Tuning the density of Ta5NbN6 (P-6) by strain along [11-20] under uniaxial stress

Problem: for Ta5NbN6 (P-6), which strain along [11-20] under uniaxial stress brings the density to 13.387 g/cm³ within 0.020 g/cm³? Each trial is a PBEsol calculation in VASP. Runs are possible only at -2.4, -1.2, 0, +1.2 and +2.4 %.

Start at 0 %: the result is 13.311 g/cm³. With the value too low and given that stretching a crystal usually lowers its density, the search moves to −2.4 %. Result: 13.465 g/cm³. A linear estimate gives about −1.2 %. The nearest setting that can be run is −1.2 %. It gives 13.389 g/cm³. The result meets the target 13.387 g/cm³ within the tolerance, so no further run is needed.